Calculations with PBE in VASP 6.6.1 are used to find out at which share of Ti replaced by Hf the density of states near the Fermi level of Ti2SiGe (Pmmm) equals 0.67 states/eV per atom, within 0.01 states/eV per atom. Only the following settings are available for runs: 0, 25, 50, 75 and 100 %.

Starting at 100 %, we find 0.48 states/eV per atom.

An initial calculation at the limit of the range gave a value below the target. Only settings in one direction are therefore left, and 75 % follows with 0.54 states/eV per atom.

Drawing a straight line through the last two results, we expect the target near 21 %. We run at 25 %, the closest setting available, and obtain 0.63 states/eV per atom.

From a straight line through the last two points we estimate 3 %. The closest setting available is 0 %, giving 0.66 states/eV per atom.

The value falls within the tolerance, so no further runs are needed. In all, the search took four runs.